**A worked search: substitution energy across copper-doped crystals**

The task is to find a crystal with a substitution energy of 1.66 eV among 11 copper-doped crystals. A result within 0.08 eV counts. We run PET-OMat-S+D3(BJ) in UPET, one candidate at a time. From earlier calculations, we have the following values of distance to the site's neighbours.

| candidate | crystal structure | defect | mean distance to neighbours (Å) |
|---|---|---|---|
| CdHg4Te5 | I-4m2 | Cu-doped, cell of 30 atoms | 2.564 |
| Na3AgO | Pm-3m | Cu-doped, cell of 35 atoms | 3.201 |
| Zn2PHO5 | P-1 | Cu-doped, cell of 36 atoms | 2.047 |
| Mg3CdS4 | R3m | Cu-doped, −1.5% biaxial strain in the (111) plane, cell of 32 atoms | 2.318 |
| CaLi3MnN3 | R-3 | Cu-doped, cell of 32 atoms | 2.189 |
| KMgAs | P4/nmm | Cu-doped, cell of 24 atoms | 2.656 |
| Cs2PtF6 | Fm-3m | Cu-doped, cell of 36 atoms | 1.905 |
| ZnCdO2 | P3m1 | Cu-doped, −2.4% biaxial strain in the (0001) plane, cell of 36 atoms | 1.985 |
| Zn3In2S6 | P3m1 | Cu-doped, cell of 33 atoms | 2.294 |
| MgZn4O5 | I4/mmm | Cu-doped, cell of 50 atoms | 2.152 |
| CdCl2 | P-4m2 | Cu-doped, cell of 24 atoms | 2.275 |

We can use a trend seen in copper-doped crystals. Those with a larger distance to the site's neighbours mostly have a lower substitution energy.

The first candidate is Cu-doped CaLi3MnN3. Its substitution energy comes out at 3.56 eV. Too high, so the next pick has a larger distance to the site's neighbours. That is Cu-doped Na3AgO, at 3.201 Å, and it comes out at 0.84 eV. Since the value is too low, a crystal with a smaller distance to the site's neighbours is chosen next. This is Cu-doped KMgAs, with 2.656 Å, and it gives 1.81 eV. The search is over, and it found no match. Keep in mind what the rule told us. The wanted distance to the site's neighbours lies between 2.656 Å and 3.201 Å. Every untried candidate falls outside this range. For reference, Cu-doped KMgAs gave the closest result, 1.81 eV.